**Density of Y3NbO7 (Cmmm) as a function of pressure**

The pressure is varied until the density of Y3NbO7 (Cmmm) equals 5.44 g/cm³ to within 0.03 g/cm³. Each run is a calculation with r2SCAN in VASP. Calculations are available only at the following settings: 0, 5, 10 and 20 GPa.

At 0 GPa, the starting point, the calculation returns 5.30 g/cm³. With the value too low, the relation that pressure raises the density determines the side on which to continue. The run at 10 GPa returns 5.61 g/cm³.

From the last two points, a linear estimate puts the target at roughly 4.5 GPa. Using 5 GPa, the nearest available setting, the calculation gives 5.46 g/cm³. The deviation from 5.44 g/cm³ is within the tolerance. The search is therefore complete after three runs.